The question is which of 12 crystals of two elements has a band gap equal to 4.09 eV to within 0.20 eV. Candidates are calculated one after another with r2SCAN, using the unnamed code.

The mean atomic mass of each candidate is already known and is listed below.

```
candidate,structure,mean atomic mass (u)
MgTe,rock salt,75.95
Si3Ge,P-4m2,39.22
SiO2,Imma,20.03
GeBr,CsCl type,76.27
HfO3,P2_1/m,56.62
AlH3,Pnnm,7.50
Si3Ge,P3m1,39.22
WSi2,P6_222,80.00
Co3Si,P6_3/mmc,51.22
InP,rock salt,72.90
GaCd,rock salt,91.07
WCl6,R-3,56.65
```

The choice is guided by earlier results for crystals of two elements: in these, the band gap is mostly smaller where the mean atomic mass is higher. The search begins with WCl6, which gives 1.93 eV. Below target. Selecting a lower mean atomic mass: Si3Ge (P-4m2), mean atomic mass 39.22 u, result 0.57 eV. The outcome for Si3Ge (P-4m2) does not follow the rule of thumb, so mean atomic mass cannot be the only relevant quantity. The search continues with the remaining candidates. Since the value falls short of the target, the search moves to a lower mean atomic mass. AlH3, at 7.50 u, gives 3.97 eV. This is the crystal that was looked for. No further candidates are examined.